This section determines the biaxial strain in the (001) plane at which the density of La4S5O (Cm) reaches 4.887 g/cm³, within 0.009 g/cm³, using SevenNet-0+D3(BJ) calculations in SevenNet. Runs can be carried out at -3.6, -2.4, -1.2 and 0 %, and at no other setting.

Starting at 0 %, the calculation returns 4.860 g/cm³. The value obtained so far is too low. Since stretching a crystal usually lowers its density, the next run uses -1.2 %, which gives 4.903 g/cm³. The search concludes without success. The target of 4.887 g/cm³ lies between the values for the adjacent settings -1.2 % and 0 %, and both miss it by more than the tolerance. The closer value, 4.903 g/cm³, belongs to -1.2 %. A linear estimate puts the required setting at about -0.8 %.